The aim is to find, among 9 crystals that contain molybdenum, one with a transverse speed of sound of 2.97 km/s, to within 0.07 km/s. Candidates are calculated one after another with r2SCAN, using the unnamed code. The table below collects the volume per atom for every candidate, as found in earlier calculations.

```
candidate         volume per atom (Å³)
VMoN2 (P-6m2)                     9.30
WMo (CsCl type)                  15.76
WMoN2 (P-6m2)                    10.16
WMo3 (Fm-3m)                     15.71
W3Mo (Fm-3m)                     15.84
NbMo (CsCl type)                 16.68
NbMoN2 (P-6m2)                   10.46
TaMoN2 (P-6m2)                   10.45
WMo (P4/mmm)                     15.77
```

The choice is guided by a trend seen earlier for crystals that contain molybdenum. Those with a larger volume per atom mostly show a lower transverse speed of sound.

For WMo3, the first candidate, the result is 3.30 km/s. Above the target. Next is W3Mo, with a volume per atom of 15.84 Å³, which is larger. The calculation gives 2.99 km/s. So this crystal meets the target 2.97 km/s, and no further candidates need to be checked.